Locating the pressure that yields a desired density for Ni3Pd (Fm-3m)

This section locates the pressure at which the calculated density of Ni3Pd (Fm-3m) equals 9.990 g/cm³, within 0.030 g/cm³. All runs use PET-OMat-S in UPET. Runs can be carried out only at 0, 3, 6 and 12 GPa, with no intermediate settings.

Starting from 0 GPa, the calculation gives 9.708 g/cm³.

3 GPa is chosen next because the value is too low and pressure raises the density. This run gives 9.862 g/cm³.

Linear estimation from the two latest runs gives about 5.5 GPa. The nearest available setting is 6 GPa, which returns 10.008 g/cm³.

The result is close enough to the target of 9.990 g/cm³, so no further runs are needed.